### Searching crystals that contain nitrogen for a target maximum zone-centre phonon frequency without LO shift

The task is to find, among 14 crystals that contain nitrogen, a crystal whose maximum zone-centre phonon frequency without LO shift is 726.75 cm⁻¹ within 10.00 cm⁻¹. Calculations with r2SCAN in VASP 6.6.1 treat one candidate after another.

The table lists the mean nearest-neighbour distance of every candidate, taken from earlier calculations.

| candidate | mean nearest-neighbour distance (Å) |
|---|---|
| TaNb2VN4 (Pmm2) | 2.1720 |
| Y3InN (Pm-3m) | 2.6039 |
| LuSc3N4 (P-43m) | 2.1320 |
| ScTiN2 (P4/mmm) | 2.1783 |
| Sc5GaN6 (P4/mmm) | 2.1924 |
| Ga2PN (P3m1) | 2.0695 |
| WN (WC type) | 2.1888 |
| ZrPbN2 (R-3m) | 2.3667 |
| Zr2CN (P4/mmm) | 2.3234 |
| Ca6SiBiN2 (Fm-3m) | 2.6217 |
| CaZrN2 (R-3m) | 2.3184 |
| AuCSN (P6_3mc) | 1.5133 |
| Sn3N4 (I-43d) | 2.0570 |
| Al2Ga3InN6 (P-4m2) | 1.9430 |

Among crystals that contain nitrogen, a larger mean nearest-neighbour distance has mostly gone with a lower maximum zone-centre phonon frequency without LO shift in earlier results, and the search uses this.

Starting with WN, we obtain a maximum zone-centre phonon frequency without LO shift of 480.55 cm⁻¹.

The result is below the target. We turn to Sn3N4, whose mean nearest-neighbour distance is smaller at 2.0570 Å, and obtain 727.87 cm⁻¹.

The search stops here, since this crystal meets the requirement. It took two runs.